Target: a minimum direct gap of 3.025 eV, within 0.100 eV. The candidates are 12 films with (11-20) faces. Their minimum direct gap is calculated one by one with PBEsol in the unnamed code.

Earlier calculations supply the mean nearest-neighbour distance. The table gives it for every candidate.

```
candidate           crystal structure    film  mean nearest-neighbour distance (Å)
MgZnHgTe3(11-20)                 P3m1   4.5 Å                                2.643
Cs3K2AgSb2(11-20)                R-3m   9.3 Å                                3.197
GaInAs2(11-20)                    R3m  10.4 Å                                2.486
Zn5Te3S2(11-20)                   R3m   4.1 Å                                2.372
MgO(11-20)                   P6_3/mmc   8.7 Å                                1.990
Mg3P2(11-20)                    P-3m1  10.3 Å                                2.553
Al2GaInP4(11-20)                  R3m   9.8 Å                                2.366
In5As3P2(11-20)                   R3m   4.2 Å                                2.531
Ga2In3As2P3(11-20)                R3m   6.1 Å                                2.469
Cd5TeSeS3(11-20)                  R3m   6.4 Å                                2.525
Al3GaP2N2(11-20)                 P3m1   5.2 Å                                2.032
KClO3(11-20)                      R3m   8.6 Å                                1.753
```

Earlier results for films with (11-20) faces show a trend. Those with a larger mean nearest-neighbour distance mostly have a smaller minimum direct gap. This guides the choice. The rule applies only to films with (11-20) faces. The search starts with Al2GaInP4(11-20). The result is 1.247 eV. Too low. The next pick is MgO(11-20), whose mean nearest-neighbour distance is smaller, at 1.990 Å. The result is 3.051 eV. It matches the target of 3.025 eV. The search stops after two runs.